Selection from crystals that contain calcium for a given Young's modulus

Looking among 12 crystals that contain calcium for a Young's modulus of 77.4 GPa within 4.0 GPa. Young's modulus is calculated for one candidate at a time, with SevenNet-0 in SevenNet 0.13.0.

From earlier calculations, the candidates have the following formation energies.

| candidate | formation energy (eV/atom) |
|---|---|
| Ca8BiSb3O2 (Amm2) | -1.62 |
| Ca3InO (Pm-3m) | -1.52 |
| SrCaRu2O6 (Imm2) | -1.80 |
| Ca4HfO6 (R-3c) | -3.08 |
| Ca2IrSnO6 (P4/mmm) | -1.77 |
| SrCaNb2O6 (P4/mmm) | -2.73 |
| RbCaCO3F (P-6m2) | -2.45 |
| Ba2SrCaCu4Bi4 (C2/m) | -0.55 |
| CaRuO3 (cubic perovskite) | -1.68 |
| Ca4OF6 (P4_2/nmc) | -3.72 |
| CaAgP (P-62m) | -0.76 |
| CaMg3Te8 (R-3) | -0.68 |

For crystals that contain calcium, earlier results link a higher formation energy mostly to a lower Young's modulus, which guides the next choice.

SrCaRu2O6 first: 106.8 GPa.

This is too high, so a crystal with a higher formation energy is taken next: CaAgP, whose formation energy is -0.76 eV/atom. It gives 62.7 GPa.

That is too low, so the next candidate has a lower formation energy: Ca3InO, with -1.52 eV/atom. It gives 75.8 GPa.

This crystal lies within tolerance of the target, and the search is complete.